**Finding the biaxial strain in the (10-10) plane that gives BiFeO3 (R3c) a target volume per atom**

At which biaxial strain in the (10-10) plane does the volume per atom of BiFeO3 (R3c) reach 12.60 Å³, within 0.03 Å³? We answer this with r2SCAN calculations in the unnamed plane-wave code. The available settings are -2, -1, 0, +1 and +2 %, and no others can be used for a run.

The first run, at 0 %, gives 12.45 Å³. The value so far is too low. Since stretching a crystal usually gives it more volume, the next run uses +2 %, which gives 12.74 Å³. Drawing a straight line through the last two points, we expect the target at about +1.0 %. At +1 %, the nearest setting we can use, the result is 12.59 Å³. This is close enough to 12.60 Å³, so the search is complete after three runs.